Finding a crystal with a wanted minimum direct gap among crystals of space group R3

The task is to pick from 12 crystals of space group R3 the one whose minimum direct gap is 3.168 eV, to within 0.100 eV. Each candidate in turn is calculated with PBEsol0, using VASP 6.6.1. PBEsol was used for the relaxation that preceded these calculations. The table gives the known mean atomic mass of each candidate.

```json
[
  {"candidate": "Cd2GeSnO6", "mean atomic mass (u)": 51},
  {"candidate": "Mg2TiGeO6", "mean atomic mass (u)": 27},
  {"candidate": "ScIn3O6", "mean atomic mass (u)": 49},
  {"candidate": "AlGa2InO6", "mean atomic mass (u)": 38},
  {"candidate": "Y3ScO6", "mean atomic mass (u)": 41},
  {"candidate": "Mg2ZrTiO6", "mean atomic mass (u)": 28},
  {"candidate": "ScGa3O6", "mean atomic mass (u)": 35},
  {"candidate": "ScAl3O6", "mean atomic mass (u)": 22},
  {"candidate": "YGa2InO6", "mean atomic mass (u)": 44},
  {"candidate": "LiNb2AgO6", "mean atomic mass (u)": 40},
  {"candidate": "ScGaIn2O6", "mean atomic mass (u)": 44},
  {"candidate": "ScAlIn2O6", "mean atomic mass (u)": 40}
]
```

A guide for crystals of space group R3: when the mean atomic mass is higher, the minimum direct gap is mostly smaller. Earlier results show this. Starting with LiNb2AgO6, we obtain 4.219 eV. The value is too high. Next comes ScIn3O6, whose mean atomic mass is higher, at 49 u. It gives 4.438 eV. With ScIn3O6, the value moved away from the target. So the mean atomic mass does not settle the result by itself. We keep searching. We need to come down, so we choose Cd2GeSnO6, whose mean atomic mass is higher, at 51 u. This gives 3.222 eV. So this crystal is the one. The search took three runs.